We search 12 crystals that contain lutetium for a heat capacity at 300 K of 17.59 J/(K·mol of atoms), allowing 0.30 J/(K·mol of atoms). The candidates are calculated one after another with PET-OMAD-S, using UPET 0.3.1. Earlier calculations give the mean nearest-neighbour distance of each candidate, as listed in the table below.

| candidate | mean nearest-neighbour distance (Å) |
|---|---|
| LuPdSb (half-Heusler) | 2.7909 |
| Na3Lu2YS6 (C2/m) | 2.7315 |
| LuTlS2 (R-3m) | 2.7955 |
| Na3LuY2S6 (C2/m) | 2.7404 |
| Lu2Si2O7 (C2/m) | 1.7366 |
| LuRu2Si2 (I4/mmm) | 2.5038 |
| LuRu2Sn (Heusler) | 2.7957 |
| LuBO3 (R-3c) | 1.5559 |
| LuOF (R-3m) | 2.2613 |
| LuBi2ClO4 (P4/mmm) | 2.3724 |
| LuMg3Sc2 (P-3m1) | 3.0991 |
| LuZn (CsCl type) | 2.9666 |

Among crystals that contain lutetium, a larger mean nearest-neighbour distance mostly goes with a higher heat capacity at 300 K, according to earlier results. We use this to choose the next candidate.

For the first candidate, Na3Lu2YS6, the calculation gives 23.53 J/(K·mol of atoms).

Since the value is too high, we choose LuBO3, whose mean nearest-neighbour distance is smaller, at 1.5559 Å. Its result is 17.67 J/(K·mol of atoms).

Its value matches the target of 17.59 J/(K·mol of atoms) within the tolerance, and the search stops after two runs.